The aim is to find, among 8 films with (010) faces, one with an ionisation energy of 6.1 eV to within 0.1 eV. I compute the ionisation energy for one candidate at a time using PBE+D3 in CP2K 2026.2. For the crystal structures, I relied on a prior relaxation performed with PBE.

I start from the band gap values of the candidates, known from earlier calculations and collected in the following table.

```
candidate	crystal structure	film	band gap (eV)
CuSbS2(010)	Pnma	7.7 Å	0.74
Li4SiGeS6(010)	Cm	11.8 Å	2.41
BaCa2F6(010)	Immm	8.7 Å	4.98
GaInS3(010)	Cm	7.7 Å	1.87
SiO2(010)	Pna2_1	14.3 Å	4.08
GaInAsP(010)	Cm	6.2 Å	1.05
Ag2O3(010)	Fdd2	6.5 Å	0.15
AlGa3Bi2As2(010)	Cm	10.8 Å	0.44
```

Earlier results for films with (010) faces show that those with a larger band gap mostly have a higher ionisation energy. I use this trend to guide the choice of the next candidate.

1. I begin with CuSbS2(010) and find an ionisation energy of 5.1 eV.
2. Since the value is too low, the next candidate should have a larger band gap. I take Li4SiGeS6(010) (2.41 eV), which yields 6.0 eV.

This crystal matches the target of 6.1 eV within the tolerance, so it is the one I was looking for. The search took two runs.